Calculations with LDA in VASP 6.6.1 were made one candidate at a time to find which of 9 crystals of space group Amm2 that contain antimony had a volume per atom of 21.50 Å³, with a tolerance of 0.40 Å³.

Already known for all candidates was the mean atomic mass, as shown in the following table.

| candidate | mean atomic mass (u) |
|---|---|
| In4Sb3N | 104.8 |
| VSbO5 | 36.1 |
| Ga4Sb3N | 82.3 |
| AlGa3Sb4 | 90.4 |
| Al4Sb3N | 60.9 |
| Ga3InSb2As2 | 89.7 |
| AlIn3Sb4 | 107.3 |
| Ga2In2SbAs3 | 89.5 |
| InSbTe3 | 123.9 |

For crystals of space group Amm2 that contain antimony, earlier work had found that the volume per atom tended to be larger when the mean atomic mass was higher. This served as a guide in choosing candidates.

The first crystal calculated was Ga4Sb3N. Its volume per atom came out at 22.94 Å³.

This was too high, so a crystal with a lower mean atomic mass was taken next: Al4Sb3N, whose mean atomic mass was 60.9 u. It gave 22.67 Å³.

The result exceeded the target, and a candidate with a lower mean atomic mass was chosen, VSbO5 at 36.1 u. This gave 12.39 Å³.

The search concluded after three runs without identifying the crystal. The interval from 36.1 u to 60.9 u was where its mean atomic mass should have fallen, as judged from the results and the rule that had directed the search. None of the untried candidates had a value in that range. The closest value recorded was 22.67 Å³, belonging to Al4Sb3N.